## Tuning the mean nearest-neighbour distance of WTe2 (single layer) through the strain along the line at right angles to a shortest lattice vector under uniaxial stress

Question: at which strain along the line at right angles to a shortest lattice vector under uniaxial stress does the mean nearest-neighbour distance of WTe2 (single layer) reach 2.7025 Å, within 0.0005 Å? Calculations with PBEsol in VASP answer it. The only available settings are -1.6, -0.8, 0, +0.8 and +1.6 %.

A first run at 0 % yields 2.7131 Å. The value so far is too high. Since stretching a crystal usually moves its atoms apart, the next run uses -1.6 %, which gives 2.7027 Å. With this result inside the tolerance, the search is complete.